For SiGeN2O (Cc) I look for the biaxial strain in the (010) plane that brings the density to 3.83 g/cm³, give or take 0.02 g/cm³, using PET-OMAD-S in UPET 0.3.1. Runs are possible at -3, -1.5, 0, +1.5 and +3 % only, so I have to work with those points.

First run at 0 %: 3.73 g/cm³. Stretching a crystal usually lowers its density. With the current value too low, that points me to -3 %, and the run there gives 3.91 g/cm³. From a straight line through the last two runs the target should lie at about -1.7 %. At -1.5 %, the closest I can use, I get 3.82 g/cm³. The result matches the target of 3.83 g/cm³ closely enough, so I end the search.